For Sc2GeO5 (C2/c), we seek the share of Sc replaced by Ga at which the volume per atom comes to 11.54 Å³ within 0.05 Å³, using MACE-MPA-0 calculations in MACE 0.3.16. Calculations are available only at 0, 33.3, 41.7, 91.7 and 100 %, so the answer must be chosen from these settings.

In the first run, at 0 %, the value obtained is 13.03 Å³. The opening run, at the outermost setting, returned a value that is too high. The remaining candidates all lie on one side of it, so 33.3 % follows, with a result of 12.54 Å³.

A further step in the same direction, to 41.7 %, gives 12.43 Å³, the last one having fallen short of the target. Moving on in the same direction to 91.7 % gives 11.57 Å³, since the previous step had not gone far enough. This agrees with the target of 11.54 Å³ within the tolerance, so the search ends after four runs.